Calculations with LDA in SIESTA 5.4.2 are used to find a pressure for Ga3AlN4 (P3m1). At that setting, the band gap should equal 2.633 eV within 0.030 eV. The structures used here come from an earlier relaxation with PBEsol. Runs are possible at 0, 5, 10 and 20 GPa, and at no other setting.

The first run, at 0 GPa, gives 2.470 eV.

The value from the first run is too low. That run used the outermost setting, so nothing lies further in that direction. We therefore turn to 5 GPa, and obtain 2.652 eV.

The target of 2.633 eV is thus met. The search required two runs.